I want to find the pressure at which the Fermi velocity of Re (hcp) reaches 5.64 ×10⁵ m/s, within 0.01 ×10⁵ m/s, using PBEsol calculations in Quantum ESPRESSO. I can only run the calculations at 0, 2, 4, 6 and 8 GPa.

First setting tried: 0 GPa. Result: 5.54 ×10⁵ m/s. My starting point was already at the end of the range, and the result there was too low. That leaves only one direction to go, so the next run was 2 GPa, which gave 5.58 ×10⁵ m/s. Still short of the target after a step the right way. I tried 4 GPa, further on: 5.61 ×10⁵ m/s. Drawing a straight line through the last two points puts the target near 6.0 GPa. At 6 GPa, the nearest available, the result is 5.64 ×10⁵ m/s. Close enough to 5.64 ×10⁵ m/s. Search done.